Task: set the biaxial strain in the (001) plane so that the volume per atom of Mg3ZnS4 (Pm-3m) is 16.47 Å³, within 0.03 Å³. Method: PBEsol. Program: VASP. Only the settings -2.25, -1.5, -0.75 and 0 % can be computed.

First run at 0 %. Result: 16.97 Å³. Result so far: too high. From physics, stretching a crystal usually gives it more volume. The search therefore continues with −0.75 %, which gives 16.80 Å³. Drawing a straight line through the last two results points to about −2.21 %. The next run is at −2.25 %, the nearest possible. It gives 16.45 Å³. This is within the tolerance. The search ends.